Here the search runs over 12 crystals of four elements: the aim is a Young's modulus of 80.8 GPa, within 10.0 GPa, and each candidate is calculated on its own with MACE-MPA-0 in MACE. Previous calculations supply the volume per atom of all the candidates, gathered in the table below.

```
candidate     structure  volume per atom (Å³)
CaTiTeO2         P4/mmm                  18.3
YSc3In2N6            Cm                  12.5
Zr2Nb4C3N3         P3m1                  11.5
Ni5Ru2Si2Ge2       P3m1                  12.9
WMoSi2Ge2          P4mm                  14.4
Ge2PNO               Cc                  17.1
Ba2NbRuO6        P4/mmm                  14.0
Sr2NbRuO6          C2/m                  13.1
Ba2MoGeO6        P4/mmm                  13.5
ZrNbSi2O8           I-4                  10.0
Rb2KAuO          P4/mmm                  32.6
AlGaIn2Sb4        P-42m                  32.8
```

Earlier results for crystals of four elements show that those with a larger volume per atom mostly have a lower Young's modulus, which helps to guide the choice.

For ZrNbSi2O8, the first crystal calculated, the Young's modulus is 258.6 GPa. Since the value is above the target, a crystal with a larger volume per atom comes next. CaTiTeO2, whose volume per atom is 18.3 Å³, yields 77.7 GPa. This is the crystal being sought, so the search ends here.